We want to find the biaxial strain in the (001) plane at which CoNiPd2Si4 (Pm) has a density of 7.282 g/cm³, within 0.010 g/cm³. The runs are done with PBEsol, using VASP. We should keep in mind that runs can only be made at the following settings: -3, -2, -1 and 0 %.

The first calculation is done at 0 %. It gives 7.023 g/cm³.

The value so far is too low. Since stretching a crystal usually lowers its density, the next setting should lie on the side this indicates, and so we take −2 %, which gives 7.196 g/cm³.

From a linear estimate based on the last two runs, the target should lie near −3.0 %. The run at −3 %, as close as the settings allow, gives 7.277 g/cm³.

With this the target of 7.282 g/cm³ is reached within the tolerance, and the search ends after three runs.